The goal is the biaxial strain in the (0001) plane at which InSe (P6_3/mmc) has a volume per atom of 30.360 Å³, to within 0.030 Å³. Runs use MACE-MPA-0+D3(BJ) in MACE. Runs are restricted to 0, +0.5, +1 and +1.5 %, and no other settings can be requested.

A first run at +1.5 % yields 31.017 Å³. The current result is too high, and stretching a crystal usually gives it more volume. The search therefore moves to +0.5 % and obtains 30.576 Å³. From a linear estimate the target lies at about +0.01 %. Running at the nearest setting, 0 %, yields 30.352 Å³. That is close enough to the target of 30.360 Å³, and no further runs are needed.

The following table gives every run from this page in the order it was made.

| strain (%) | volume per atom (Å³) |
|---|---|
| 1.5 | 31.017 |
| 0.5 | 30.576 |
| 0 | 30.352 |